For AlGa3Sb3As (P3m1), the aim is a volume per atom of 28.04 Å³ within 0.07 Å³, reached by varying the biaxial strain in the (10-10) plane. The runs use MACE-MPA-0 in MACE 0.3.16. Runs can be carried out at -2, -1, 0, +1 and +2 %, and at no other setting.

Starting at 0 %, the calculation returns 28.37 Å³. The value obtained so far is too high. Since stretching a crystal usually gives it more volume, the next run uses -2 %, which gives 27.67 Å³. The last two runs, joined by a straight line, point to roughly -0.9 %. At -1 %, the closest setting that can be used, the result is 28.01 Å³. This satisfies the tolerance, which concludes the search.